This search looks for the strain along [100] under uniaxial stress at which the uniaxial stress of TiGeO4 (Pmmm) equals -4.18 GPa, to within 0.80 GPa. All runs are done with rigid-ion Morse in LAMMPS 22 Jul 2025. Runs can only be done at -2, -1, +1 and +2 %.

The first run, at +2 %, gives 7.70 GPa. The current result is too high, and more stretching needs more tensile stress. The search therefore continues with -1 %, which gives -4.31 GPa.

That meets the target within the tolerance, so the search finishes with two runs. Interpolated between the runs, -4.18 GPa itself lies at about -0.97 %.